Target: a formation energy of -0.8578 eV/atom, give or take 0.0900 eV/atom. Candidates: 9 crystals of space group I4/m. Method: r2SCAN in the unnamed plane-wave code, one crystal per run. For each candidate we already have the mean atomic mass:

```
candidate  mean atomic mass (u)
Ga2Te5                      111
Sr2TiRuO6                    42
Y4ScAs5                      78
Sc4InN5                      36
VPt4                        166
MgCd2WO6                     53
Pt4Mo                       175
Nb5Se4                       87
Mg4CdO5                      29
```

Earlier results for crystals of space group I4/m show that those with a higher mean atomic mass mostly have a higher formation energy. That guides the choice here.

1. Ga2Te5 first. Its formation energy is -0.2989 eV/atom.
2. Since that is too high, we pick a crystal with a lower mean atomic mass, namely Y4ScAs5 at 78 u. It gives -1.7780 eV/atom.
3. A straight line through the last two results puts the target at a mean atomic mass of about 99 u. Of the candidates left, Nb5Se4 comes nearest, at 87 u, and gives -0.8021 eV/atom.

This is the crystal that was sought, with a value matching -0.8578 eV/atom.